## The strain along [0001] under uniaxial stress at which ScNi5 (P6/mmm) reaches a target density

We ask at which strain along [0001] under uniaxial stress the density of ScNi5 (P6/mmm) reaches 7.36 g/cm³ within 0.01 g/cm³, and answer this with PBE calculations in GPAW. We compute this quantity only at -2.4, -1.6, -0.8 and 0 %.

A first calculation at -1.6 % gives 7.32 g/cm³. So far the value is too low. The known trend that stretching a crystal usually lowers its density points toward -2.4 %, and the run there produces 7.35 g/cm³. This result lies within the tolerance, and the search ends.